At which biaxial strain in the (100) plane does the mean nearest-neighbour distance of HfSeS (P2/m) reach 2.5521 Å, within 0.0020 Å? Calculations with MACE-MPA-0+D3(BJ) in MACE 0.3.16 answer this. Settings other than -3, -1.5, 0, +1.5 and +3 % are not available.

The first run, at 0 %, gives 2.5743 Å. Because stretching a crystal usually moves its atoms apart, a value that is too high calls for a move to -1.5 %. That setting gives 2.5635 Å. The last two runs, joined by a straight line, reach the target at about -3.1 %. The run at -3 %, the nearest setting, yields 2.5531 Å. This meets the target within the tolerance, and no further runs are needed.

All runs described above, in order of execution:

| strain (%) | mean nearest-neighbour distance (Å) |
|---|---|
| 0 | 2.5743 |
| -1.5 | 2.5635 |
| -3 | 2.5531 |